Selecting among crystals of three elements by longitudinal speed of sound

The aim is to find which of 13 crystals of three elements has a longitudinal speed of sound of 8.484 km/s, to within 0.200 km/s. The longitudinal speed of sound is calculated with PET-MAD-S 1.6 in UPET, one candidate at a time. Each candidate is listed below together with its mean atomic mass, which is already known.

\begin{tabular}{lrr}
\hline
candidate & structure & mean atomic mass (u) \\
\hline
HfTiC2 & P4/mmm & 62.59 \\
Sc3Al2N5 & Immm & 25.89 \\
NbAlRu2 & Heusler & 80.51 \\
Al2InAs3 & P3m1 & 65.59 \\
ReMoO6 & P4mm & 47.27 \\
Cd4SeS3 & P-43m & 78.10 \\
BaSrCl4 & P4/mmm & 61.12 \\
CrWO6 & P4/mmm & 41.48 \\
NaBeAs & half-Heusler & 35.64 \\
HfPt4Ge & P-6m2 & 171.91 \\
HgAl2Se4 & I-4 & 81.49 \\
Y2AlIn5 & I4/mmm & 97.36 \\
MgTiO3 & R-3 & 24.03 \\
\hline
\end{tabular}

Previous work on crystals of three elements shows that a higher mean atomic mass usually goes with a lower longitudinal speed of sound. Within crystals of three elements, this serves as a guide when choosing which candidate to calculate.

For Al2InAs3, the first candidate, the longitudinal speed of sound comes out at 4.966 km/s.

Too low, so the search moves to a lower mean atomic mass. MgTiO3, at 24.03 u, yields 8.608 km/s.

This crystal matches the target within the tolerance and is the one sought.